This entry records the search for the biaxial strain in the (010) plane at which the density of WMo (Cmme) reaches 14.894 g/cm³, within 0.030 g/cm³. Each run is a MACE-MPA-0 calculation performed in MACE 0.3.16. Calculations are available only at the following settings: -2, -1, 0, +1 and +2 %.

The first run, at 0 %, gives 14.650 g/cm³. So far the result is too low. It is known that stretching a crystal usually lowers its density. The search therefore moves to -1 %, which yields 14.800 g/cm³. The straight line defined by the last two runs meets the target at approximately -1.6 %. The next run is therefore made at -2 %, the nearest available setting, giving 14.951 g/cm³. No available setting meets the tolerance. The target of 14.894 g/cm³ lies between the results for the neighbouring settings -2 % and -1 %, but neither is close enough. The closer of the two is -2 %, with 14.951 g/cm³. Linear interpolation between the two results reaches the target at about -1.6 %.